There are 11 candidates, all crystals that contain aluminium. The goal is a density of states near the Fermi level of 0.84 states/eV per atom, with a tolerance of 0.03 states/eV per atom. Calculations use vdW-DF-cx in VASP 6.6.1, one crystal at a time. The structures were relaxed beforehand with PBEsol.

Each candidate's mean atomic mass is listed below. No calculation is needed for it.

```
candidate         mean atomic mass (u)
AlCo (R-3m)                         43
AlFe3 (Fm-3m)                       49
Al4NiRu (R-3m)                      45
Al5Rh (Amm2)                        40
LaAl2Ni (Cmmm)                      63
AlOs3 (Fm-3m)                      149
Al3Pt2 (P-3m1)                      94
Al3AsN2 (P3m1)                      31
CeAlSn (I4_1md)                     95
AlCo (CsCl type)                    43
AlMo3 (Fm-3m)                       79
```

Earlier results for crystals that contain aluminium show a trend. Those with a higher mean atomic mass mostly have a higher density of states near the Fermi level. This guides the choice.

Candidate one is AlCo (CsCl type). Result: 0.41 states/eV per atom. The value lies below the target. A candidate with a higher mean atomic mass is needed. LaAl2Ni, at 63 u, gives 0.78 states/eV per atom. A straight line through the last two results puts the target at a mean atomic mass of about 66 u. Of the remaining candidates, AlMo3 comes nearest, at 79 u. It gives 0.82 states/eV per atom. This is the crystal sought. The search ends.